### Biaxial strain in the (100) plane as a handle on the minimum direct gap of MgZnO2 (Cm)

What we want is the biaxial strain in the (100) plane at which MgZnO2 (Cm) has a minimum direct gap of 3.794 eV, give or take 0.002 eV. To find it, we run HSE06+D3(BJ)-ATM calculations in the unnamed plane-wave code. Just so it's clear where the structures come from, they had been relaxed with r2SCAN beforehand, not with the method used for these values. Here the choice is fixed in advance: a run is possible at -1, 0, +1 and +2 % and at no other setting.

At 0 %, the first calculation comes out at 3.789 eV. Too low, then. With a single point there's no telling which direction helps, so we try +1 % and get 3.729 eV.

The last step moved away from the target, so now we try -1 %, on the opposite side. It gives 3.794 eV. Here the result is inside the tolerance, and the search is done after three runs.